This search looks among 8 crystals of space group I4_1/amd for one whose minimum direct gap is 1.0 eV within 0.1 eV, calculating candidates one by one with PBE in CP2K 2026.2.

The candidates and their mean nearest-neighbour distances, known from earlier calculations, are listed below.

| candidate | mean nearest-neighbour distance (Å) |
|---|---|
| LuVS4 | 2.247 |
| SiGe2 | 2.438 |
| CsReSe4 | 2.589 |
| LiGaO2 | 1.996 |
| ScAlN2 | 2.047 |
| HfTiO4 | 1.860 |
| LuVSe4 | 2.380 |
| LuVO4 | 1.813 |

The choice of candidates was guided by earlier results for crystals of space group I4_1/amd, in which a larger mean nearest-neighbour distance mostly came with a smaller minimum direct gap. The first calculation, for LuVO4, yields 2.9 eV. Since the result lies above the target, we turn to a crystal with a larger mean nearest-neighbour distance, namely LuVS4 (2.247 Å), which yields 0.7 eV. With the result too low, the search moves to ScAlN2, whose mean nearest-neighbour distance of 2.047 Å is smaller, and obtains 1.0 eV. Since this result lies within the tolerance, the crystal is the one sought, and no further candidates were needed.